This search covers 8 crystals that contain magnesium and looks for a band gap of 1.48 eV within 0.10 eV, using vdW-DF-cx as implemented in VASP 6.6.1 for one candidate after another. We did not relax the structures again here. They come from an earlier relaxation with HSE06.

The table below lists the mean atomic mass of each candidate, which is already known.

| candidate | structure | mean atomic mass (u) |
|---|---|---|
| Mg6TeSe5 | C2/m | 56 |
| MgTe | rock salt | 76 |
| MgGeO3 | R-3 | 29 |
| MgCN2 | P6_3/mmc | 16 |
| Mg3Te2Se | Immm | 68 |
| MgSe | rock salt | 52 |
| Mg6Te5Se | C2/m | 72 |
| Mg3N2 | P6_3/mmc | 20 |

Earlier results for crystals that contain magnesium show that those with a higher mean atomic mass mostly have a smaller band gap. We use this to guide the choice among the candidates. We begin with MgTe and obtain 0.56 eV. To bring the value up we choose a lower mean atomic mass: Mg6TeSe5 has 56 u and gives 1.49 eV. This is close enough to the target of 1.48 eV, and the search ends with this crystal after two runs.